Goal: find, among 12 crystals that contain magnesium, a crystal whose Young's modulus is 57.9 GPa give or take 5.0 GPa. Method: PBEsol, code: VASP 6.6.1, one crystal per run. The table below lists the formation energy of each candidate, taken from earlier calculations.

| candidate | formation energy (eV/atom) |
|---|---|
| Mg6Te5Se (Cm) | -0.88 |
| BaMgC2O6 (R-3m) | -2.25 |
| MgAs3P (Pc) | -0.20 |
| MgZnSi2O6 (R3) | -2.58 |
| Mg3Te2Se (Immm) | -0.95 |
| MgZn2CdO4 (Amm2) | -1.63 |
| Mg3Be2Se4S (I-4m2) | -1.02 |
| Mg2GaIn3O8 (R-3m) | -2.02 |
| Mg2HgTe2S (P3m1) | -0.68 |
| Mg3AsP (Pmm2) | -0.55 |
| MgPbSeS (P-6m2) | -0.87 |
| Ba2MgS3 (P-3m1) | -1.82 |

A useful guide for crystals that contain magnesium: in earlier results, a higher formation energy mostly came with a lower Young's modulus. We choose candidates with this in mind.

The first candidate is Mg6Te5Se. Its Young's modulus comes out as 33.0 GPa.

That is too low, so next we take a crystal with a lower formation energy: Mg3Be2Se4S, whose formation energy is -1.02 eV/atom. It gives 59.1 GPa.

This is close enough to the target of 57.9 GPa, and the search ends with this crystal after two runs.